Finding the strain along [111] under uniaxial stress that gives RuSi (P2_13) a target transverse strain

Target: a transverse strain of -0.3 % for RuSi (P2_13), give or take 0.1 %. The setting to find is the strain along [111] under uniaxial stress. Calculations are done with PBE in Quantum ESPRESSO. The available settings are -3, -1.5, +1.5 and +3 %. There are no runs at any other setting.

The first calculation, at +3 %, yields -0.7 %.

We know that a crystal that is stretched in one direction usually shrinks across it. With the current value too low, that points to -1.5 %, and the run there gives 0.4 %.

Draw a straight line through the last two points: it hits the target near +1.4 %. We take +1.5 %, the closest setting, and get -0.3 %.

Inside the tolerance. The search finishes after three runs.